### On the minimum direct gap of crystals that contain lead and the search for a target value

To identify which of 12 crystals that contain lead has a minimum direct gap of 1.516 eV within 0.060 eV, we compute the minimum direct gap of individual candidates sequentially with vdW-DF-cx in VASP. The crystal structures entering these calculations had been optimized with PBEsol.

Known values of mean atomic mass for the candidates are given below.

| candidate | mean atomic mass (u) |
|---|---|
| CdPbS2 (P3m1) | 96 |
| PbTe (rock salt) | 167 |
| CaTi2PbO6 (P4/mmm) | 44 |
| ZnPbSe2 (R3m) | 108 |
| HfPbO3 (cubic perovskite) | 87 |
| CdPbSe2 (P3m1) | 119 |
| CaZr3Pb2O9 (P4mm) | 58 |
| HfTiPb2O6 (P4/mmm) | 74 |
| CdPbTe2 (P3m1) | 144 |
| CaPbSb4O12 (P-31m) | 51 |
| Zr2SiPbO8 (I-4m2) | 45 |
| CaZr2PbO6 (P4/mmm) | 53 |

The choice of the next candidate is informed by earlier results for crystals that contain lead, in which the minimum direct gap tends to be smaller where the mean atomic mass is higher.

For the first candidate, CaZr3Pb2O9, the calculation yields 3.124 eV. The result being too high, the search proceeds to CdPbTe2, whose mean atomic mass of 144 u is higher. It returns 1.311 eV. The value lies below the target. The next candidate, CdPbSe2, has a lower mean atomic mass of 119 u and gives 1.537 eV. This crystal is therefore the one sought, and the search ends after three runs.